This search varies the biaxial strain in the (0001) plane for CuS (P6_3mc). The target in-plane stress is −2.21 GPa, within 0.20 GPa. Each run is a calculation with PET-OMat-S in UPET. The available settings are -2.4, -1.2, +1.2 and +2.4 %. No other setting can be run.

Run 1 is at +1.2 %. It gives 1.31 GPa. The value is too high. We know that more stretching needs more tensile stress. So we move to −2.4 %. The result is −2.32 GPa. The result is close enough to the target. No further run is needed.